**Which of the films with (110) faces has the wanted ionisation energy**

This search covers 14 films with (110) faces. The target is an ionisation energy of 4.995 eV, within 0.070 eV, and each candidate gets its own PBEsol run in Quantum ESPRESSO. All crystal structures had been relaxed with PBE before these calculations. Earlier calculations give the band gap of each candidate. They are listed below.

| candidate | crystal structure | film | band gap (eV) |
|---|---|---|---|
| SiC(110) | zinc blende | 15.5 Å, H-capped | 1.574 |
| ScB2N3(110) | C2/m | 7.6 Å | 2.143 |
| In2Se3(110) | Imm2 | 11.6 Å | 1.193 |
| Ta2O5(110) | Cmmm | 14.9 Å | 2.291 |
| LaOF(110) | half-Heusler | 10.2 Å | 3.721 |
| SiO2(110) | I-4 | 18.8 Å | 3.797 |
| CdTe(110) | – | 12 Å, Te at the surface | 1.172 |
| LaNO4(110) | I4_1/amd | 10.0 Å | 3.101 |
| Mg2ZnCdO4(110) | P4mm | 11.1 Å | 0.868 |
| HgTe(110) | zinc blende | 4.7 Å | 1.240 |
| MgZnO2(110) | P4/mmm | 10.7 Å | 1.192 |
| In3SbP2(110) | – | 13 Å, Sb at the surface | 0.338 |
| GeSiC2(110) | I-42d | 11.1 Å, H-capped | 1.940 |
| BSb(110) | zinc blende | 3.7 Å | 0.723 |

Earlier results show a trend for films with (110) faces. A larger band gap usually comes with a higher ionisation energy. We choose candidates with this in mind.

The first candidate is MgZnO2(110). Its ionisation energy comes out as 4.699 eV.

Too low. Next is SiC(110), whose band gap is larger, at 1.574 eV. The result is 5.043 eV.

This is the crystal we wanted. We stop here.